# Selecting one of the crystals of three elements by its effective electron mass

In this exercise, the effective electron mass of 9 crystals of three elements is calculated candidate by candidate with PBE+D3 in GPAW, until one is found at 0.40 mₑ within 0.02 mₑ. It should be mentioned that the crystal structures had been relaxed with PBE+D3(BJ) before these values were calculated. For each candidate, the band gap has already been calculated. The table gives these values.

```
candidate  structure  band gap (eV)
Ag4I3Cl         P3m1          1.115
Ag3AuI4         P3m1          1.008
BiSBr           Pnma          1.900
Al6PN5         P-6m2          1.248
BiSbI6            R3          2.135
B6PN5          P-6m2          0.508
GaIn2Se3          Cm          0.413
Zn2PI            R3m          0.811
CdSnS2           R3m          0.571
```

The choice is guided by a tendency seen in earlier results for crystals of three elements: a larger band gap mostly goes with a larger effective electron mass.

1. Starting with Al6PN5, we obtain 0.23 mₑ.
2. The result falls short of the target. We therefore turn to BiSBr, whose band gap is larger at 1.900 eV, and obtain 0.39 mₑ.

This crystal is therefore the one sought, and the search ends here.